This entry records a search for the biaxial strain in the (11-20) plane at which BN (wurtzite) has a volume per atom of 5.72 Å³, to within 0.02 Å³. All runs use PBEsol in GPAW. Calculations could be carried out only at the following settings: -1.6, -0.8, 0, +0.8 and +1.6 %.

A first calculation was made at 0 %. It gave 5.87 Å³. The present result is too high, and because stretching a crystal usually gives it more volume, the appropriate side of the range is clear. The next run, at -1.6 %, returned 5.71 Å³. This meets the target of 5.72 Å³: at -1.6 %, the result is 5.71 Å³. The search took two runs. For a result of exactly 5.72 Å³, interpolation between the runs indicates about -1.500 %.